## Finding the biaxial strain in the (010) plane that gives Mo2Te3S (Imm2) the wanted volume per atom

We seek the biaxial strain in the (010) plane at which Mo2Te3S (Imm2) attains a volume per atom of 24.084 Å³ to within 0.040 Å³, determining it through r2SCAN+rVV10 calculations in VASP. Only the settings -1, -0.5, 0, +0.5 and +1 % are accessible to the calculations, which restricts the comparison to these points.

At +1 %, the initial calculation yields 24.443 Å³. The result so far was too high, and since stretching a crystal usually gives it more volume, the next run used 0 %, which gave 24.092 Å³. As this result falls within the tolerance around the target of 24.084 Å³, the search stopped at this point.